**Target volume per atom for BaYSe2F (P4/mmm) and the biaxial strain in the (001) plane that yields it**

Question: at which biaxial strain in the (001) plane does the volume per atom of BaYSe2F (P4/mmm) reach 26.53 Å³, within 0.07 Å³? Calculations with BEEF-vdW in VASP answer it. Runs are available only at -3, -2, -1 and 0 %.

At 0 %, the first run gives 27.97 Å³. The value so far is too high. Since stretching a crystal usually gives it more volume, the next setting is −2 %. It gives 26.99 Å³. A straight line through the last two runs reaches the target at about −2.9 %. The nearest setting available is −3 %. It gives 26.52 Å³. That is close enough to 26.53 Å³. Search done after three runs.

Each run from the text above is listed here in the order it was done.

<table>
<tr><th>strain (%)</th><th>volume per atom (Å³)</th></tr>
<tr><td>0</td><td>27.97</td></tr>
<tr><td>−2</td><td>26.99</td></tr>
<tr><td>−3</td><td>26.52</td></tr>
</table>